To find a crystal among 11 crystals that contain aluminium with a maximum zone-centre phonon frequency without LO shift of 356.2 cm⁻¹ (within 20.0 cm⁻¹), I calculated candidates one at a time using MACE-MPA-0 in MACE.

Below is the mean atomic mass of each candidate, which is known in advance.

```
candidate             mean atomic mass (u)
Zn2AlCu5 (I4/mmm)                     59.4
AlCo2Rh (Pmmm)                        61.9
AlGa2InO6 (P-3m1)                     37.7
AlAuO2 (P3m1)                         64.0
Gd2Al4Ga4Co (P4/mmm)                  69.1
Ca2TaAlO6 (P4/mmm)                    38.4
AlAuTeSe (P4/nmm)                    107.6
HfTiAl4C5 (R3m)                       35.8
ScAlGa2O6 (R-3)                       30.7
YScAlN3 (Pm)                          33.8
Sc3AlN4 (R-3m)                        27.2
```

To pick the next candidate, it helps that earlier results for crystals that contain aluminium show the maximum zone-centre phonon frequency without LO shift mostly falling as the mean atomic mass rises: a higher mean atomic mass tends to mean a lower maximum zone-centre phonon frequency without LO shift. Starting with Gd2Al4Ga4Co, the result is 254.4 cm⁻¹. Since the result is below the target, I picked Zn2AlCu5, with a lower mean atomic mass of 59.4 u, and got 276.0 cm⁻¹. That is too low, so a crystal with a lower mean atomic mass comes next: Ca2TaAlO6, whose mean atomic mass is 38.4 u. It gives 774.2 cm⁻¹. After three runs, I have to report no hit. The guiding rule, together with what the runs gave, puts the mean atomic mass of the wanted crystal between 38.4 u and 59.4 u, with 356.2 cm⁻¹ as the aim. No candidate left untried falls there. Nearest was Zn2AlCu5, with 276.0 cm⁻¹.